To identify which of 9 crystals of four elements had a formation energy of −2.33 eV/atom within 0.06 eV/atom, the candidates were calculated individually with MACE-MPA-0 in MACE 0.3.16. Earlier calculations had already provided the mean nearest-neighbour distance for each candidate, as shown below.

| candidate | structure | mean nearest-neighbour distance (Å) |
|---|---|---|
| ScGaIn2O6 | R3 | 2.05 |
| AlGa2In3Sb6 | P31m | 2.73 |
| Hf2Nb3VN6 | P3m1 | 2.18 |
| InGaZnO4 | R3m | 2.01 |
| LuGa2InO6 | Cm | 1.96 |
| Li3TaTe2Se2 | Cc | 2.54 |
| Ca8Bi4SO | Cmmm | 2.76 |
| Mg2ZnCd3O6 | Cm | 2.05 |
| Sr2HfSnO6 | I4/m | 2.19 |

The choice of candidates was guided by earlier results for crystals of four elements, in which the formation energy was mostly higher where the mean nearest-neighbour distance was larger.

The first calculation, for InGaZnO4, yielded −1.80 eV/atom. To lower the result, a candidate with a smaller mean nearest-neighbour distance was selected, namely LuGa2InO6 (1.96 Å). It gave −2.31 eV/atom. The value agreed with the target of −2.33 eV/atom, so this crystal was taken as the one sought.